For Ta3Nb2C5 (Immm), the question is which share of C replaced by Si gives a density of 11.3 g/cm³, to within 0.3 g/cm³. It is answered with PBEsol calculations in VASP. No settings other than 0, 40, 60, 80 and 100 % are available for calculation.

Starting at 100 % gives 8.7 g/cm³. Because the opening run sat at an extreme of the range and fell short, the search can move in one direction only. 80 % is next and yields 9.2 g/cm³. Moving on in the same direction to 40 % gives 10.3 g/cm³. A linear estimate from the last two runs puts the target near 4 %. The closest setting available, 0 %, gives 11.9 g/cm³. The search ends without a match. The target of 11.3 g/cm³ falls between the results for neighbouring settings 0 % and 40 %, yet both miss the tolerance. 0 % comes closest, with 11.9 g/cm³, and linear interpolation puts the target near 15 %.

The complete set of runs, listed in the order performed, is as follows.

```
share replaced (%)  density (g/cm³)
100                             8.7
80                              9.2
40                             10.3
0                              11.9
```